We ask at which biaxial strain in the (0001) plane the volume per atom of Mg2Zn3O5 (R3m) reaches 12.144 Å³, within 0.020 Å³, and answer this with calculations using rigid-ion Morse in LAMMPS. We restrict the runs to 0, +0.8, +1.6 and +2.4 %, and no intermediate settings are computed.

At 0 %, the first calculation yields 11.833 Å³. The value so far is too low. Since stretching a crystal usually gives it more volume, the search moves to +0.8 %, which gives 11.942 Å³. A straight line through the last two runs reaches the target at about +2.28 %. The nearest available setting is +2.4 %, and it gives 12.156 Å³. With this result inside the tolerance, the search concludes.